Screening crystals that contain sulfur for effective electron mass

The task is to find a crystal with an effective electron mass of 0.528 mₑ, within 0.010 mₑ, among 11 crystals that contain sulfur. The effective electron mass of each candidate is computed separately with LDA in FLEUR. The crystal structures were relaxed beforehand with rev-vdW-DF2. From earlier calculations, the candidates have the following band gap:

```json
[
  {"candidate": "Ge3SnSe2S2 (Pm)", "band gap (eV)": 0.717},
  {"candidate": "GeBi2Sb2S7 (P-3m1)", "band gap (eV)": 0.350},
  {"candidate": "HfPtS4 (P2/m)", "band gap (eV)": 0.589},
  {"candidate": "Ge3SnTeSeS2 (Pm)", "band gap (eV)": 0.315},
  {"candidate": "PtSnS4 (P3m1)", "band gap (eV)": 0.593},
  {"candidate": "GeSnSeS (Pmc2_1)", "band gap (eV)": 0.426},
  {"candidate": "MoS2 (P6_3/mmc)", "band gap (eV)": 0.795},
  {"candidate": "HgSnS2 (R3m)", "band gap (eV)": 0.298},
  {"candidate": "Ge2Sb2S5 (P-3m1)", "band gap (eV)": 0.313},
  {"candidate": "WMoSe3S (P3m1)", "band gap (eV)": 0.781},
  {"candidate": "GeBiSb3S7 (P3m1)", "band gap (eV)": 0.302}
]
```

Earlier results for crystals that contain sulfur show that those with a larger band gap mostly have a larger effective electron mass. This guides the choice of the next candidate.

1. We begin with MoS2 and obtain 0.593 mₑ.
2. This result is too high. A crystal with a smaller band gap is tried next. That is WMoSe3S, with a band gap of 0.781 eV. It gives 0.524 mₑ.

The search therefore ends with this crystal.